### Identification of a crystal with a specified minimum direct gap among crystals that contain indium

A minimum direct gap of 0.21 eV, within 0.01 eV, is the target of this search among 9 crystals that contain indium. For each candidate, the minimum direct gap is obtained from a separate PBE+D3(BJ) calculation in Quantum ESPRESSO.

Below, each candidate is listed with its formation energy from earlier calculations.

| candidate | structure | formation energy (eV/atom) |
|---|---|---|
| InSb3Se6 | R3m | -0.328 |
| GaInSeS | P-3m1 | -0.537 |
| In4TeSeS2 | R3m | -0.459 |
| In8Se7S | P3m1 | -0.483 |
| InSb3Se3S3 | R3m | -0.364 |
| In2Se3 | Imm2 | -0.483 |
| Ga4In4Se7S | P3m1 | -0.511 |
| InBiSe3 | C2/m | -0.443 |
| In2TeSe | Cm | -0.360 |

Among crystals that contain indium, earlier results show that the minimum direct gap is mostly smaller where the formation energy is higher. The candidates are chosen with this in mind.

The first candidate is InBiSe3, for which a minimum direct gap of 0.46 eV is obtained. This result is above the target, so a crystal with a higher formation energy is taken next: InSb3Se6, whose formation energy is -0.328 eV/atom. It gives 0.21 eV. The search ends here, since this crystal reaches the target of 0.21 eV within the tolerance after two runs.